# Selecting one of the crystals of space group P3m1 that contain chlorine by its shear modulus

Which of 10 crystals of space group P3m1 that contain chlorine has a shear modulus of 5.1 GPa, within 1.0 GPa? The shear modulus is calculated one candidate at a time with PET-OMat-S in UPET.

The following table gives the formation energy of every candidate. The values come from earlier calculations.

```
candidate   formation energy (eV/atom)
LiAgCl2                         -1.280
Sr2SbCl                         -1.600
Fe2NCl                          -0.183
Cd2PCl                          -0.452
MgCdAsCl                        -0.659
Cs3SbAsCl9                      -1.566
Cd2AsCl                         -0.460
CoNiPCl                         -0.154
Cu2NCl                           0.203
Co2NCl                          -0.015
```

In earlier results for crystals of space group P3m1 that contain chlorine, formation energy and shear modulus mostly rise together. We pick candidates with this in mind. The search begins with Cu2NCl. The calculated shear modulus is 21.0 GPa. This is too high. A crystal with a lower formation energy is next: MgCdAsCl, with -0.659 eV/atom. It gives 10.0 GPa. Too high. Next is LiAgCl2, whose formation energy is lower at -1.280 eV/atom. The result is 5.3 GPa. This crystal is the one that was looked for.